# Worked example: tuning the volume per atom of ScInN2 (P3m1) through the biaxial strain in the (0001) plane

The task in this exercise is to find the biaxial strain in the (0001) plane that brings the volume per atom of ScInN2 (P3m1) to 14.35 Å³, to within 0.02 Å³, using PBEsol as implemented in the unnamed code. Calculations are available only at the following settings: -3, -2, -1 and 0 %.

The first run, at -2 %, gives 14.50 Å³.
So far the result is too high. We know that stretching a crystal usually gives it more volume. Following that, the next run uses -3 % and yields 14.36 Å³.
We have reached the target of 14.35 Å³ within the tolerance, so we stop.